Calculations with SevenNet-0 in SevenNet are run on 12 crystals of space group P-3m1 in turn. The aim is a shear modulus of 53 GPa. The tolerance is 3 GPa.

Each candidate has a mean nearest-neighbour distance from earlier calculations. These values are collected in the following table.

```
candidate   mean nearest-neighbour distance (Å)
Sc2InN3                                    2.26
La3TiAl2O9                                 2.07
Mg3As2                                     2.69
ZrTiVN3                                    2.15
Ba3Nb2SnO9                                 2.26
Ti2NbN3                                    2.15
TaNb2P3                                    2.53
KIn2AgSe2                                  2.93
LaLu2BiO6                                  2.23
CrMoC2                                     2.12
LaTiAl2O6                                  1.94
LaAl2Pb2                                   3.02
```

Among crystals of space group P-3m1, a larger mean nearest-neighbour distance mostly goes with a lower shear modulus. The search uses this to choose the next candidate.

The first calculation is for Ti2NbN3. The shear modulus is 101 GPa. This result is too high. The next candidate therefore has a larger mean nearest-neighbour distance. It is Mg3As2, with a mean nearest-neighbour distance of 2.69 Å. Its result is 16 GPa. From the two latest results, a linear estimate puts the target at a mean nearest-neighbour distance of 2.45 Å. The next candidate is TaNb2P3, whose mean nearest-neighbour distance is 2.53 Å. The calculation gives 20 GPa. The result lies below the target. The search moves to a smaller mean nearest-neighbour distance. The next candidate is LaLu2BiO6, with 2.23 Å. It yields 53 GPa. This crystal meets the tolerance. The search among candidates is complete.